Calculations with rigid-ion Morse in LAMMPS seek the pressure at which the volume per atom of SrZrAl2O6 (R32) equals 10.23 Å³, within 0.03 Å³. Calculations are available only at 0, 3, 6 and 12 GPa.

The first run is made at 0 GPa. The result is 10.40 Å³. The last result was too high. In general, pressure lowers the volume per atom. This led to 6 GPa as the next setting, with a result of 10.10 Å³.

The last two runs define a straight line. It meets the target at about 3.4 GPa. The next run is at 3 GPa, the nearest setting. The result is 10.24 Å³. The result lies within the tolerance. No further runs were needed.

The runs are collected in the table below. They are listed in the order in which they were carried out.

| pressure (GPa) | volume per atom (Å³) |
|---|---|
| 0 | 10.40 |
| 6 | 10.10 |
| 3 | 10.24 |